### Screening films with (100) faces by ionisation energy

Among 9 films with (100) faces, which one has an ionisation energy of 6.07 eV (within 0.05 eV)? We compute candidates singly with PBE+D3(BJ) in CP2K. Before these calculations, PBEsol relaxes the crystal structures. Earlier calculations give the band gap of each candidate, as the following table lists.

| candidate | crystal structure | film | band gap (eV) |
|---|---|---|---|
| Mg2Sn3O8(100) | C2/m | 4.9 Å | 2.723 |
| Ga3In2As4P(100) | I-4m2 | 6.1 Å | 0.222 |
| Na3LiAgBr2Cl3(100) | Imm2 | 7.9 Å | 2.387 |
| K2MgCl4(100) | I4/mmm | 7.4 Å | 4.153 |
| Al2GaSb2As(100) | Imm2 | 8.5 Å | 0.847 |
| SnSiO4(100) | I-4 | 7.9 Å | 3.072 |
| LaTeF(100) | P4/nmm | 8.5 Å | 1.566 |
| KAgTe(100) | P4/nmm | 11.8 Å | 0.683 |
| KLaC2O6(100) | Pmn2_1 | 10.2 Å | 3.491 |

Earlier results on films with (100) faces guide the search. In that group, crystals whose band gap is larger mostly have a higher ionisation energy.

The search begins with KLaC2O6(100) and obtains 5.76 eV. The result falls short of the target. Next comes K2MgCl4(100), whose band gap is larger at 4.153 eV, and it yields 6.07 eV. This meets the target 6.07 eV, so this crystal is the one we look for. The search ends after two runs.